Degree of spin polarisation near the Fermi level across crystals of space group Fm-3m: finding a suitable candidate

Using PBEsol in GPAW, we calculate the degree of spin polarisation near the Fermi level of 12 crystals of space group Fm-3m one by one until we find a value within 3 % of 17 %. The mean atomic mass is already known for every candidate and is listed below.

```
candidate  mean atomic mass (u)
Cs2NaMnF6                  45.8
FeIr7                     175.2
La2TiMnS6                  57.3
Sr2CrWO6                   50.7
HfTiF6                     42.5
CaFe2GeO6                  32.0
HfTiCl6                    54.9
HfTiBr6                    88.2
FeRu7                      95.4
La2TiCoS6                  57.7
FeCu7                      62.6
Fe3Pb                      93.7
```

For crystals of space group Fm-3m, previous results indicate that the degree of spin polarisation near the Fermi level mostly falls as the mean atomic mass rises: a higher mean atomic mass tends to mean a lower degree of spin polarisation near the Fermi level. The choice of candidate follows this trend.

1. Run 1: HfTiCl6, giving 77 %.
2. Too high. We move to a crystal with a higher mean atomic mass, namely FeRu7 (95.4 u), which gives 17 %.

This crystal falls within the tolerance of the target, so the search ends with it.